## Crystals of space group Cc: screening by band gap

Among 11 crystals of space group Cc, one with a band gap of 2.4 eV within 0.2 eV is sought. r2SCAN calculations in GPAW 26.7.0 treat one candidate at a time.

Earlier calculations give the formation energy of each candidate, listed below.

```
candidate    formation energy (eV/atom)
Nb3AsP2                           -1.00
SiGeSnO6                          -2.13
AgHgBiS3                          -0.29
TaNb3P4                           -1.09
Si3Ge3N8                          -0.68
In2CdSnAs3P                       -0.28
SiO2                              -2.93
InCuSeS                           -0.61
WMoN2                             -0.41
SnO2                              -1.42
SrCaInPd2                         -0.74
```

The candidates are crystals of space group Cc. Earlier results for crystals of space group Cc indicate that a higher formation energy mostly comes with a smaller band gap, and this guides which candidate is tried.

1. WMoN2 comes first and gives 0.0 eV.
2. The result falls short of the target. Next is SnO2, whose formation energy is lower at -1.42 eV/atom, and it gives 2.9 eV.
3. Linear estimate: a formation energy of about -1.25 eV/atom. The nearest remaining candidate, TaNb3P4 (-1.09 eV/atom), gives 0.0 eV.

The search did not find the wanted crystal. Its formation energy should fall between -1.42 eV/atom and -1.09 eV/atom, going by the rule followed and the results from three runs. No candidate left untried lies in that interval. The closest result was for SnO2, with 2.9 eV.